### Worked example: which of the crystals that contain mercury has the wanted band gap

There are 13 candidates, all of them crystals that contain mercury. We want one with a band gap of 0.9 eV, accurate to 0.1 eV. The calculations use LAK, run in VASP. The crystal structures were relaxed beforehand with r2SCAN. Each candidate's mean atomic mass is given below. These values are known before the search begins.

| candidate | structure | mean atomic mass (u) |
|---|---|---|
| Hg5Te4S | R3m | 155 |
| ZnBeHgTe3 | Cm | 110 |
| Zn2Cd3HgS6 | Cm | 72 |
| MgHg2Te3 | I-4m2 | 135 |
| Zn2Cd3HgTe6 | Cm | 120 |
| Zn2Cd3HgSe6 | Cm | 95 |
| Hg5TeSe4 | I-4m2 | 145 |
| MgCd4HgSeS5 | Cm | 76 |
| HgSe | wurtzite | 140 |
| In2HgTe4 | I-4 | 134 |
| HgO2 | Pa-3 | 78 |
| BaHgGeSe4 | Ama2 | 104 |
| ZnCdHg2Te4 | Pmm2 | 136 |

We can use a trend found in earlier results for crystals that contain mercury. In these crystals, the band gap is mostly smaller where the mean atomic mass is higher. That guides our choice.

1. A first calculation for ZnCdHg2Te4 yields a band gap of 0.4 eV.
2. Too low. Next comes Zn2Cd3HgTe6, with a lower mean atomic mass of 120 u. It yields 0.9 eV.

The tolerance is met. We have found the crystal after two runs.